## A chosen band gap for Sc2GaInO6 (R3), reached by varying the biaxial strain in the (11-20) plane

The question is at what biaxial strain in the (11-20) plane the band gap of Sc2GaInO6 (R3) equals 5.361 eV, give or take 0.010 eV. Each run is an HSE06+D3(BJ)-ATM calculation in the unnamed code. Before the calculations, each structure was relaxed with PBEsol. Keep in mind that runs are restricted to -2, -1, 0, +1 and +2 %.

At 0 %, the result is 5.443 eV. That is too high. One run alone does not tell which way to go, so the next is at −2 %. It gives 5.496 eV. The last two runs, joined by a straight line, point to about +3.1 %. So the next run is at +2 %, the nearest setting available, and it gives 5.263 eV. Since the target falls between 0 % and +2 %, we try +1 %, in between, and get 5.358 eV. Close enough to the target of 5.361 eV. The search ends after four runs.